## Searching crystals that contain magnesium for a wanted band gap

Among 12 crystals that contain magnesium, we want one whose band gap comes to 4.56 eV, within 0.10 eV. The calculations use PBEsol in the unnamed plane-wave code, one candidate at a time. Earlier calculations give us the volume per atom of every candidate, listed here:

\begin{tabular}{lrr}
\hline
candidate & structure & volume per atom (Å³) \\
\hline
MgSb & rock salt & 25.33 \\
CaMg2Bi2 & P-3m1 & 29.50 \\
MgO & zinc blende & 11.97 \\
Mg3Zn5O8 & Cm & 11.82 \\
MgO2 & I4/mmm & 9.37 \\
MgInGaO4 & R3m & 11.67 \\
MgPb2TeO6 & Fm-3m & 12.67 \\
MgSnO3 & R-3 & 11.35 \\
MgW & Cmmm & 16.63 \\
MgO & P4mm & 9.36 \\
Mg2Sn & antifluorite & 25.59 \\
Mg2Si & Fm-3m & 21.10 \\
\hline
\end{tabular}

For crystals that contain magnesium, a larger volume per atom mostly goes with a smaller band gap, as earlier results show. That helps us decide which candidate to try.

We start with MgW. Its band gap comes out as 0.00 eV.

Since the result is too low, the next candidate should have a smaller volume per atom. We take MgO (P4mm) (9.36 Å³) and get 4.62 eV.

This crystal matches the target of 4.56 eV, so we are done after two runs.